# Setting the volume per atom of ZnCdAsCl (R3m) through the pressure

Goal: the pressure at which ZnCdAsCl (R3m) has a volume per atom of 24.3 Å³, within 0.1 Å³. Calculations with PET-OMAD-S in UPET. Choice of setting is restricted to 0, 0.5, 1, 1.5 and 2 GPa.

The first setting, 0 GPa, gives 25.5 Å³. The value is too high. Since pressure lowers the volume per atom, the next setting is 1 GPa, which gives 24.7 Å³. By a linear estimate the target lies at about 1.50 GPa. Next run at 1.5 GPa, the nearest setting: 24.3 Å³. This is within tolerance, and the search ends after three runs.